The question is which of 11 crystals that contain yttrium has a longitudinal speed of sound of 7.205 km/s, within 0.100 km/s. The longitudinal speed of sound is calculated with PBEsol in the unnamed code, one candidate at a time. For each candidate, the mean nearest-neighbour distance is known from earlier work. The table lists them.

```
candidate,structure,mean nearest-neighbour distance (Å)
Y3Zn2Pd,P4/mmm,3.01
YAgSn,P-62m,2.91
YAlSi2O7,C2,1.70
YSc2In2N5,R3m,2.29
YScGaN3,P3m1,2.24
Th3YN4,Pm-3m,2.54
YGaN2,P4/mmm,2.30
YPtSn,half-Heusler,2.84
La3YO,Pm-3m,2.76
Y3Sc2InSb6,P3m1,2.97
YBi3Se2O4,Amm2,2.45
```

Among crystals that contain yttrium, a larger mean nearest-neighbour distance has mostly gone together with a lower longitudinal speed of sound in earlier results, and we can use that to pick candidates.

Starting with YBi3Se2O4, the result is 3.929 km/s.

That is too low, so the next candidate should have a smaller mean nearest-neighbour distance: YScGaN3, with 2.24 Å. It gives 7.187 km/s.

So this crystal is the one, found after two runs.